A search among crystals with the Heusler structure for a given Debye temperature

The task is to identify which of 15 crystals with the Heusler structure has a Debye temperature within 10.0 K of 501.1 K, calculating the Debye temperature with MACE-MPA-0 in MACE for one candidate at a time. The mean atomic mass of each candidate is known in advance:

<table>
<tr><th>candidate</th><th>mean atomic mass (u)</th></tr>
<tr><td>SrCaCd2</td><td>88.13</td></tr>
<tr><td>LiMg2Hg</td><td>64.03</td></tr>
<tr><td>V2FeW</td><td>85.39</td></tr>
<tr><td>AlRu2Mo</td><td>81.27</td></tr>
<tr><td>ZrAlCu2</td><td>61.32</td></tr>
<tr><td>TiFeCo2</td><td>55.39</td></tr>
<tr><td>Lu2MgAl</td><td>100.31</td></tr>
<tr><td>GaFeCo2</td><td>60.86</td></tr>
<tr><td>MnMo2Si</td><td>68.73</td></tr>
<tr><td>TmInAu2</td><td>169.42</td></tr>
<tr><td>FeCo2Si</td><td>50.45</td></tr>
<tr><td>MnGaCo2</td><td>60.63</td></tr>
<tr><td>TiNbRu2</td><td>85.73</td></tr>
<tr><td>MnAlFe2</td><td>48.40</td></tr>
<tr><td>Ca2LiTl</td><td>72.87</td></tr>
</table>

For crystals with the Heusler structure, earlier results indicate that the Debye temperature is mostly lower where the mean atomic mass is higher. The choice of candidates follows this trend.

The first candidate is Ca2LiTl, with a Debye temperature of 220.2 K. Since the value is below the target, the next candidate has a lower mean atomic mass: MnAlFe2 at 48.40 u, giving 520.1 K. Joining the last two results by a straight line gives a mean atomic mass of roughly 49.95 u. Among those left, FeCo2Si is nearest at 50.45 u. It yields 496.7 K. This is the crystal the search was looking for.